The aim is to find, among 9 crystals that contain magnesium, one with an elastic constant C33 of 333.93 GPa, within 10.00 GPa. Candidates are calculated one by one with r2SCAN in the unnamed plane-wave code. The formation energy of each candidate is known from previous calculations:

```
candidate    structure  formation energy (eV/atom)
Na4MgTe2Cl2     I4/mmm                     −1.3945
MgBi2O6       P4_2/mnm                     −1.3858
RbMgBi          P4/nmm                     −0.6193
LiMgC12         P6/mmm                      0.0094
Mg2SiGeO6           R3                     −2.6445
MgZn2O3           P3m1                     −2.0434
NaMgBi          P4/nmm                     −0.5295
MgGaInSe4          R3m                     −0.8269
MgCd3Se2S2        P3m1                     −0.9887
```

Trend from earlier results, limited to crystals that contain magnesium: higher formation energy, mostly lower elastic constant C33. Candidates are picked accordingly.

Starting with MgBi2O6 gives an elastic constant C33 of 294.18 GPa. To bring the value up, Na4MgTe2Cl2 is taken next, with a lower formation energy of −1.3945 eV/atom. It gives 37.40 GPa. Against expectation, Na4MgTe2Cl2 moved the result away from the target. The formation energy is a rough guide only. To bring the value up, Mg2SiGeO6 is taken next, with a lower formation energy of −2.6445 eV/atom. It gives 340.53 GPa. This is the crystal that was looked for, after three runs.